For PbTe (rock salt), the pressure is to be found at which the density comes to 8.15 g/cm³, with a tolerance of 0.02 g/cm³. The runs are done with r2SCAN in VASP 6.6.1. Only the settings 0, 0.5, 1 and 2 GPa can be used for the runs.

At 0 GPa, a value of 7.97 g/cm³ is found in the first run.

Because pressure raises the density, a value that is too low indicates on which side the next setting should lie. The setting 0.5 GPa was taken and yielded 8.07 g/cm³.

A straight line through the last two runs reaches the target at about 0.90 GPa. The nearest available setting, 1 GPa, gives 8.15 g/cm³.

The target of 8.15 g/cm³ is met at 1 GPa, with 8.15 g/cm³. Three runs were needed.

All runs described above are listed in the table below, in the order in which they were carried out.

```json
[
  {"pressure (GPa)": 0, "density (g/cm³)": 7.97},
  {"pressure (GPa)": 0.5, "density (g/cm³)": 8.07},
  {"pressure (GPa)": 1, "density (g/cm³)": 8.15}
]
```